Finding a crystal with the right shear modulus among crystals that contain magnesium

We have 11 crystals that contain magnesium and want the one whose shear modulus is 116.5 GPa, within 3.0 GPa. Each candidate gets its own MACE-MPA-0 calculation in MACE, one after another. To start with, this is the formation energy of each candidate from earlier calculations:

| candidate | structure | formation energy (eV/atom) |
|---|---|---|
| Mg2ZnCdTe4 | R3m | -0.686 |
| MgZn3Si4O12 | C2 | -2.540 |
| MgZn3Se4 | Pm | -0.849 |
| Mg2SiSnP4 | I-4 | -0.394 |
| Mg4Zn3O7 | C2/m | -2.239 |
| MgHg2Te3 | P3m1 | -0.419 |
| LaMgNO | P4/mmm | -1.795 |
| MgCdSi2As2P2 | P-4 | -0.268 |
| MgSiO3 | R32 | -2.747 |
| Mg3Pb2As2O2 | I4/mmm | -1.001 |
| MgZn2CdTe4 | P-4m2 | -0.582 |

For crystals that contain magnesium, earlier results show that the formation energy and the shear modulus mostly move in opposite directions, with a higher formation energy going along with a lower shear modulus, and that guides the search. The first calculation is for MgZn3Si4O12, and the result is 51.4 GPa. Since that is too low, MgSiO3, with a lower formation energy of -2.747 eV/atom, is next. Result: 117.1 GPa. That matches the target of 116.5 GPa, so this is the crystal the search was after.